# Searching crystals that contain magnesium for a target elastic constant C44

Goal: find among 14 crystals that contain magnesium one with an elastic constant C44 of 33.2 GPa within 2.0 GPa. Candidates are calculated one after another using PBEsol in VASP 6.6.1. Earlier calculations give the volume per atom for every candidate. These values are listed here.

```
candidate    structure  volume per atom (Å³)
MgPbSeS          P-6m2                 22.99
MgHfSe3            R-3                 23.36
Mg3Zn2CdO6        P31m                 12.52
MgSiP2           I-42d                 20.71
MgGeN2            P3m1                 11.97
MgAl            P4/mmm                 18.89
LiMgPdSn         F-43m                 16.60
RbMgBi          P4/nmm                 35.08
CaMg2BiP          P3m1                 25.11
MgZn2Se2S        I-4m2                 22.45
CaMgFeH6         F-43m                  8.14
Mg2Cd2HgTe5        R3m                 33.97
MgZn2S3           P3m1                 20.28
Mg2Zn2CdTe5      I-4m2                 31.31
```

Known trend for crystals that contain magnesium: as volume per atom rises, elastic constant C44 mostly falls. The choice of candidates follows this. Candidate 1 is RbMgBi. The calculated elastic constant C44 is 9.2 GPa. The value is too low, so the search moves to a smaller volume per atom. MgPbSeS has 22.99 Å³, and its result is 27.1 GPa. Drawing a straight line through the last two results gives a volume per atom of about 18.87 Å³. MgAl, at 18.89 Å³, is the nearest candidate left. Its result is 32.9 GPa. The target was 33.2 GPa. This crystal meets it. No further candidates are needed.